Calculations with HSE06 in VASP 6.6.1 are used to determine the biaxial strain in the (001) plane at which ZrHf2VO8 (Cmmm) attains a band gap of 2.70 eV, to within 0.01 eV. All structures had first been relaxed with r2SCAN, and the present calculations were carried out on these relaxed structures. It should be kept in mind that the available settings are restricted to -3.6, -2.4, -1.2 and 0 %, and no calculation can be performed between or beyond them.

At -1.2 %, the starting point, the result is 2.75 eV. The value so far lies above the target, but one run alone does not reveal the direction in which to move, so a second is made at 0 %, giving 2.70 eV. That is close enough to 2.70 eV, so no further run is needed.